**The biaxial strain in the (001) plane at which Ni2SiGe (P2_1/m) reaches the wanted mean nearest-neighbour distance**

The mean nearest-neighbour distance of Ni2SiGe (P2_1/m) should come to 2.285 Å, within 0.001 Å. I searched for the biaxial strain in the (001) plane that does this, using PBEsol in VASP 6.6.1. Keep in mind that the settings are limited to -1, 0, +1 and +2 %.

At +1 %, the result was 2.299 Å. The value is too high. From physics, stretching a crystal usually moves its atoms apart. So the next run uses 0 %. The result is 2.292 Å.

A linear estimate from the last two runs puts the target near -1.0 %. I used -1 %, the closest setting available. The result was 2.285 Å. This lies within the tolerance of the target. The search took three runs.